# Adjustment of biaxial strain in the (001) plane to reach a chosen density for SnO (P4/nmm)

At which biaxial strain in the (001) plane the density of SnO (P4/nmm) reaches 6.540 g/cm³, within 0.010 g/cm³, is determined below by a series of PBE+D3(BJ) calculations in VASP. The available runs are restricted to the settings -2.25, -1.5, -0.75 and 0 %.

At 0 %, the first run yields 6.397 g/cm³. The last value was too low. Because stretching a crystal usually lowers its density, the search continued at -0.75 %, where the value is 6.466 g/cm³. A straight line through the last two runs reaches the target at about -1.55 %. The nearest available setting is -1.5 %, which gives 6.536 g/cm³. The result agrees with the target of 6.540 g/cm³ within the tolerance, so no further run is needed.